# Which thickness of a film with (010) faces gives SiO2 (Pna2_1) the wanted minimum direct gap

The question here is which thickness of a film with (010) faces brings the minimum direct gap of SiO2 (Pna2_1) to 3.73 eV, within 0.01 eV. I ran PBE in VASP to find it. The available runs cover 7.1, 10.7, 14.2 and 17.8 Å and nothing in between.

The first run, at 14.2 Å, gives 3.78 eV. Since the result is too high and one point gives no direction, I add a run at 17.8 Å. It gives 3.81 eV. Since the last step took the value away from the target, I go to 10.7 Å instead. It gives 3.73 eV. That is within the tolerance, so I ended the search here after three runs.